At which share of Pd replaced by Pt does the longitudinal speed of sound of ScPdSb (half-Heusler) reach 4.499 km/s, within 0.006 km/s? I answer this question with MACE-MPA-0 calculations in MACE 0.3.16. For this question, I am limited to 0, 25, 50, 75 and 100 %.

A run at 0 % comes first, and it yields 4.512 km/s. My first run used a setting at the end of the range, and its value came out too high. Only settings on one side remain, so I try 50 % next, which gives 4.454 km/s.

The runs at 0 % and 50 % bracket the target. A run at 25 %, in between, gives 4.481 km/s. I have to stop here without a setting that works. The target, 4.499 km/s, falls between the results for 0 % and 25 %, and these are adjacent settings. The nearer result belongs to 0 % (4.512 km/s). Linear interpolation gives about 10 % for the target.